**Identifying a crystal with a set bulk modulus among crystals that contain calcium**

We seek, among 10 crystals that contain calcium, a crystal whose bulk modulus equals 86.77 GPa to within 6.00 GPa. Each candidate is computed in turn with LDA in Quantum ESPRESSO.

For each candidate, the formation energy from earlier calculations is shown below.

```
candidate  structure  formation energy (eV/atom)
Sr2CaF6        P-3m1                      -4.191
Ca2PI           R-3m                      -1.624
CaF2        fluorite                      -4.218
SrCaTi2O6      Fm-3m                      -3.535
Ca2PBr          R-3m                      -1.756
Ca4SeO3        Pm-3m                      -2.650
Ca2PCl          R-3m                      -1.823
Ca2SiGeO6      Fm-3m                      -2.958
CaO        rock salt                      -3.370
Ca4Se3O        Pm-3m                      -2.151
```

Earlier results for crystals that contain calcium indicate that those with a higher formation energy mostly have a lower bulk modulus, which is used to guide the search. The first candidate, SrCaTi2O6, gives a bulk modulus of 202.70 GPa. Next is Ca2PCl, whose formation energy of -1.823 eV/atom is higher. Its result is 43.97 GPa. Next comes Ca4Se3O, whose formation energy of -2.151 eV/atom is closest to the linear estimate of -2.285 eV/atom. Its result is 63.66 GPa. From a straight line through the two latest points, the target lies near a formation energy of -2.536 eV/atom. We calculate Ca4SeO3, at -2.650 eV/atom, and obtain 90.86 GPa. This identifies the crystal sought, which concludes the search.